Using VASP and PBE+D3(BJ), we look for the biaxial strain in the (001) plane at which the calculated effective hole mass of Sn3Se2S4 (Cm) equals 0.71 mₑ, allowing a deviation of 0.02 mₑ. The calculations in this exercise can only be run at the following settings: -2.25, -1.5, -0.75 and 0 %.

As a starting point we take 0 %, and the result is 1.11 mₑ. Since the first run already sat at an end of the range and came out too high, the search can only move the other way. -1.5 % gives 0.72 mₑ. The result is within the accepted tolerance, so we can stop.